This search looks for the share of Al replaced by Ga that gives Al2O3 (R-3c) a lattice parameter a of 5.00 Å ± 0.01 Å. The runs are made with PET-OMAD-S in UPET 0.3.1. Results can be obtained at 0, 25, 50, 75 and 100 % only.

The first run is at 25 % and gives 4.83 Å. This is too low. One run does not show which way to go, so a second run follows at 50 %. It gives 4.89 Å. By a straight line through the last two results, the target lies at about 96 %. The nearest setting available is 100 %. There the result is 5.00 Å. This matches the target of 5.00 Å within the tolerance. The search stops here.